Target: a volume per atom of 10.468 Å³ ± 0.010 Å³ for CoO (R3m). Setting varied: biaxial strain in the (0001) plane. Method: PBEsol, run in VASP. The accessible settings are limited to -3, -2, -1 and 0 %.

The first run, at 0 %, gives 10.575 Å³. The result so far is too high. As stretching a crystal usually gives it more volume, the search moves to -2 %, which yields 10.388 Å³. Drawing a straight line through the last two results puts the target near -1.1 %. The run at -1 %, the nearest setting, gives 10.475 Å³. This lies within the tolerance of the target, so no further run is needed. Total: three runs.